The search concerns 10 crystals that contain tungsten, of which one with a formation energy of -1.0094 eV/atom (within 0.0400 eV/atom) is wanted. Each formation energy is calculated separately with r2SCAN+D3(BJ) in VASP. The mean nearest-neighbour distance of each candidate is known from earlier calculations and is listed below.

```
candidate    structure  mean nearest-neighbour distance (Å)
NbReW2S8          Pmm2                                 2.40
WSe3            P6/mmm                                 2.45
WMoSe2S2          P3m1                                 2.45
Nb2W2SeS7         P3m1                                 2.45
WGe2            I4/mmm                                 2.66
TiWTe2Se2        P-6m2                                 2.65
NbWTeSe3          P3m1                                 2.60
VWMo2S8           Imm2                                 2.38
Nb3WTeSe4S3         Cm                                 2.51
WMo3S8              Pm                                 2.41
```

Earlier results for crystals that contain tungsten indicate that a larger mean nearest-neighbour distance mostly comes with a higher formation energy, and the candidates are chosen with this in mind. The first candidate is WMo3S8, for which a formation energy of -0.8545 eV/atom is obtained. Too high a value is obtained, so the search moves to a smaller mean nearest-neighbour distance. For VWMo2S8, with 2.38 Å, the result is -1.0345 eV/atom. The target is met by this crystal, so no further candidates are examined.